Target band gap for CdCl2 (R-3m) and the strain along [11-20] under uniaxial stress that gets there

The question is at what strain along [11-20] under uniaxial stress the band gap of CdCl2 (R-3m) reaches 4.738 eV, to within 0.005 eV. It is answered by calculations with HSE06@PBE in GPAW. Before these calculations, all structures were relaxed with PBE+D3(BJ). We can run at -2, -1, 0, +1 and +2 % and at no other settings.

We begin at -2 %, which gives 4.751 eV. As the opening run used the end-most setting and the result was too high, the search can only go one way from here. 0 % gave 4.713 eV.

A straight line through the last two runs reaches the target at about -1.3 %. The nearest setting available is -1 %, which gives 4.735 eV. That is within the tolerance of the target, so the search stops here after three runs.